HSE06@PBE calculations in GPAW 26.7.0 are run one candidate at a time to find which of 13 films that contain tellurium has an electron affinity of 3.469 eV, within 0.040 eV. Structures used here come from an earlier relaxation with r2SCAN. From earlier calculations, the band gap is known for every candidate:

```
candidate          crystal structure                     film  band gap (eV)
RbInTe2(101)                  I4/mcm                    8.5 Å           2.15
ZnCdTeSe(11-20)                  R3m                    6.5 Å           2.31
MgPbTeSe(11-20)                  R3m                    6.4 Å           1.27
AgInTe2(110)                   I-42d                    9.1 Å           1.77
Pb3TeSe2(001)                   Immm                   19.8 Å           0.64
SrSnTe2(001)                       –  13 Å, Sn at the surface           1.08
Zn3Te2Se(11-20)                 P3m1                    6.4 Å           2.52
Zn4TeSe2S(100)                 I-42m                   14.2 Å           1.37
MgCd2Te2Se(010)                   Cm                    6.7 Å           2.57
Zn3TeSeS(100)                   Imm2                    4.0 Å           2.82
Zn5HgTe6(010)                     Cm                    6.5 Å           2.22
Ag4TeSe(010)                      Pc                    4.3 Å           2.03
Ge2SnTe2Se(11-20)               P3m1                    4.2 Å           1.35
```

For films that contain tellurium, earlier results indicate that the electron affinity is mostly smaller where the band gap is larger, which informs the choice of candidate.

1. For the first candidate, Pb3TeSe2(001), the result is 4.015 eV.
2. AgInTe2(110) follows, as its band gap of 1.77 eV is larger and the last result was too high. The result is 3.887 eV.
3. Too high. Next comes MgCd2Te2Se(010), whose band gap is larger at 2.57 eV, and it gives 3.473 eV.

That value lies within the tolerance, and the search among crystals ends here after three runs.